### Finding the biaxial strain in its plane at which TiMnCl6 (single layer) reaches a target mean nearest-neighbour distance

To answer at which biaxial strain in its plane the mean nearest-neighbour distance of TiMnCl6 (single layer) reaches 2.358 Å within 0.001 Å, runs with PBEsol in GPAW 26.7.0 are carried out. Only the settings -2.4, -1.2, 0, +1.2 and +2.4 % were available for the runs.

With 0 % as the first setting, the result is 2.361 Å.

It is known that stretching a crystal usually moves its atoms apart. With the present value too high, the next run therefore uses −2.4 %, which yields 2.355 Å.

A straight line through the last two runs reaches the target at about −1.2 %. The nearest available setting is −1.2 %, and it gives 2.358 Å.

This is within the tolerance, so the search ends here.